For TaCr2 (P6_3/mmc), the pressure is adjusted until the density comes to 12.137 g/cm³, within 0.040 g/cm³. The density is calculated with PBEsol in the unnamed code. Runs are available only at 0, 5, 10, 15 and 20 GPa.

The first setting is 0 GPa. It gives 11.719 g/cm³.

So far the result is too low. Because pressure raises the density, the search moved to 10 GPa. That run gave 12.144 g/cm³. The target of 12.137 g/cm³ is reached within the tolerance. The search ends here after two runs.